For Mg3TeC (Pm-3m) we are looking for the biaxial strain in the (001) plane that gives a volume per atom of 17.238 Å³, with a tolerance of 0.060 Å³. The calculations use r2SCAN in VASP 6.6.1. Keep in mind that runs are possible only at -2.4, -1.2, 0, +1.2 and +2.4 %, and at no other setting.

The first run is at 0 %, and it gives 17.829 Å³.

The result is too high. It helps to recall that stretching a crystal usually gives it more volume. Following that, we try -1.2 %, which gives 17.544 Å³.

A straight line through the last two runs reaches the target at about -2.5 %. The nearest setting we can use is -2.4 %, and it gives 17.270 Å³.

This result is close enough to the target of 17.238 Å³, which ends the search.

Every run mentioned so far appears in the table below, earliest first.

| strain (%) | volume per atom (Å³) |
|---|---|
| 0 | 17.829 |
| -1.2 | 17.544 |
| -2.4 | 17.270 |